## Finding the biaxial strain in the (10-10) plane at which SnS2 (CdI2 type) reaches a given volume per atom

Runs with HSE06+D3 in VASP were made to find the biaxial strain in the (10-10) plane at which SnS2 (CdI2 type) had a volume per atom of 23.341 Å³, within 0.060 Å³. Runs were possible only at the following settings: -1.6, -0.8, 0, +0.8 and +1.6 %.

A first calculation was made at +0.8 %. The result was 23.665 Å³. The run left the value too high. As stretching a crystal usually gives it more volume, the setting was moved to -0.8 %, and the result was 23.032 Å³.

The last two runs, joined by a straight line, pointed to about -0.02 %. At 0 %, the closest available setting, the result was 23.338 Å³. This met the tolerance, and no further runs were needed. In total, three runs were made.